**Volume per atom of Al6GaP7 (Cm) as a function of biaxial strain in the (010) plane**

For Al6GaP7 (Cm), the biaxial strain in the (010) plane that gives a volume per atom of 19.7 Å³ within 0.1 Å³ is determined with r2SCAN, using the unnamed code. The available settings are limited to -3, -2, -1 and 0 %.

A value of 20.5 Å³ results from the initial run at 0 %.
The value obtained so far is too high. Since stretching a crystal usually gives it more volume, −2 % was run next, and 20.0 Å³ was obtained.
From a straight line through the two most recent results, the target is expected near −3.2 %. At −3 %, the closest available setting, 19.7 Å³ is obtained.
The target of 19.7 Å³ is thereby met within the tolerance. No further runs are needed.